## Determination of the biaxial strain in the (0001) plane that gives Li6ZnCd (R-3m) a prescribed density

Calculations with TPSS in VASP 6.6.1 are used to find the biaxial strain in the (0001) plane at which the density of Li6ZnCd (R-3m) comes to 2.731 g/cm³, allowing a deviation of 0.007 g/cm³. Only the settings -3.6, -2.4, -1.2 and 0 % are accessible to calculation.

The initial run is made at -1.2 %. It gives 2.683 g/cm³.

The value obtained so far is too low. Since stretching a crystal usually lowers its density, the next run is made at -2.4 %, which gives 2.729 g/cm³. This value lies within the tolerance, so no further runs are needed.